We search 11 crystals of space group P-62m for an elastic constant C33 of 252 GPa, within 9 GPa, calculating one candidate at a time with SevenNet-l3i5 in SevenNet.

The table lists the mean nearest-neighbour distance of every candidate, taken from earlier calculations.

| candidate | mean nearest-neighbour distance (Å) |
|---|---|
| Zr3Au4Pb2 | 2.8917 |
| Mg4AsBr5 | 2.6234 |
| Ta4V2C3N3 | 2.1636 |
| Ta3Co3SiGe2 | 2.4600 |
| Zr3Cu3PdSi2 | 2.5258 |
| Zr3Cu3AuPb2 | 2.6689 |
| Na2OsSe4 | 2.6448 |
| ZrNiP | 2.4676 |
| Ti4P2C | 2.2378 |
| Zr3Al3PdIr2 | 2.6968 |
| YGaTl | 2.9513 |

Earlier results for crystals of space group P-62m show that those with a larger mean nearest-neighbour distance mostly have a lower elastic constant C33. This guides the choice among the candidates. Starting with Ta3Co3SiGe2, we obtain an elastic constant C33 of 297 GPa. To lower the result, we choose Zr3Cu3PdSi2, whose mean nearest-neighbour distance of 2.5258 Å is larger. The calculation gives 181 GPa. The last two results, joined by a straight line, reach the target at a mean nearest-neighbour distance of about 2.4855 Å. Next comes ZrNiP, the closest left at 2.4676 Å, which gives 256 GPa. That settles the search: this crystal is the one wanted.